Target: a band gap of 5.247 eV for Y2Zr2O7 (Fd-3m), within 0.009 eV. Setting to vary: biaxial strain in the (001) plane. Each value is calculated with PBE0@PBE in GPAW 26.7.0. The crystal structures were relaxed beforehand with r2SCAN. The setting is limited to a fixed set. It can take -2.4, -1.6, -0.8 and 0 %, and nothing in between.

First run: 0 %. Result: 5.358 eV.

The first run used the setting at one end of the range, and its value came out too high. Only settings on one side remain, so −1.6 % is next. It gives 5.249 eV. This meets the target of 5.247 eV. The search took two runs.